PBE calculations in VASP, one candidate at a time, seek an effective electron mass of 1.209 mₑ (within 0.030 mₑ) among 11 crystals of space group Amm2.

Earlier calculations give the following values of band gap for the candidates:

```
candidate       band gap (eV)
KInH2O2                  1.19
MgCd3S4                  1.46
Cs3RbPd2Bi2As2           0.52
Zr2HfSnO8                2.76
Zr2HfSiO8                3.51
KYHf2O6                  4.03
MgCd3Se4                 0.89
Rb3KHg2O4                2.02
CsNa2S3                  1.28
NaLaHf2Se6               0.39
MgCd3Te4                 0.92
```

For crystals of space group Amm2, earlier results link a larger band gap mostly to a larger effective electron mass. The search uses this to choose candidates.

First candidate: MgCd3Te4, giving 0.083 mₑ. Since the value is too low, the search moves to a larger band gap: Zr2HfSiO8 (3.51 eV), giving 0.772 mₑ. Too low. Next is KYHf2O6, whose band gap is larger at 4.03 eV, giving 1.201 mₑ. This crystal meets the target 1.209 mₑ within the tolerance and ends the search after three runs.